The question here is at which pressure the lattice parameter a of Al (fcc) reaches 3.9381 Å, within 0.0070 Å. Calculations with PET-OMAD-S in UPET 0.3.1 answer it. Keep in mind that we can only run the calculations at 0, 2.5, 5 and 10 GPa, so the answer has to be one of those settings.

A first run at 2.5 GPa gives 3.9750 Å. The current result is too high, and pressure usually shortens the lattice parameters. Putting those two together, the next setting to try was 10 GPa. It gave 3.8847 Å. If the value changed linearly, the target would be reached near 5.6 GPa. So the next run is at 5 GPa, the nearest setting available, giving 3.9406 Å. This result is within the tolerance, which ends the search.

Below are all the runs described above, listed in the order I made them.

| pressure (GPa) | a (Å) |
|---|---|
| 2.5 | 3.9750 |
| 10 | 3.8847 |
| 5 | 3.9406 |